The question is which of 8 sheets that contain cadmium has an in-plane Young's modulus of 26.9 N/m, within 0.9 N/m. I calculated the in-plane Young's modulus for one candidate at a time, with PET-OMAD-S in UPET 0.3.1.

Each candidate's mean nearest-neighbour distance is known from earlier calculations, as follows:

```
candidate,mean nearest-neighbour distance (Å)
CdCl2,2.6297
CdF2,2.2498
CdSnTeSe,2.6946
Cd2PbBr6,2.8070
Cd2SeS,2.6680
CdI2,2.9735
CdPb2Br6,2.8357
CdBr2,2.7717
```

I went by a trend seen in earlier results for sheets that contain cadmium. Those with a larger mean nearest-neighbour distance mostly have a lower in-plane Young's modulus.

The search began with Cd2PbBr6. That gives 19.7 N/m. This falls short. CdSnTeSe has a smaller mean nearest-neighbour distance, 2.6946 Å, so I tried it next. It gives 16.8 N/m. The rule of thumb doesn't hold for CdSnTeSe. Its result moved away from the target, so mean nearest-neighbour distance is not the whole story. Since the last result is too low, the next candidate has a smaller mean nearest-neighbour distance: CdCl2, at 2.6297 Å, giving 26.8 N/m. That settles it, after three runs in total.